Task: find the biaxial strain in the (001) plane that gives Ge2SiN4 (spinel) a minimum direct gap of 1.60 eV, within 0.01 eV. The answer comes from PBEsol calculations done in VASP 6.6.1. Only -2.25, -1.5, -0.75 and 0 % are possible as settings for the runs.

The first run, at 0 %, gives 1.65 eV. An end setting was tried first, and the value it gave lies above the target. The remaining candidates are therefore all on one side. -1.5 % is next and yields 1.54 eV. A linear estimate from the last two runs points to about -0.68 %. The closest setting on offer is -0.75 %. It gives 1.60 eV. This is within tolerance: 1.60 eV at -0.75 %. The search stops here, after three runs.

The table below lists every run described above, in the order in which it was made.

```
strain (%)  minimum direct gap (eV)
0                              1.65
-1.5                           1.54
-0.75                          1.60
```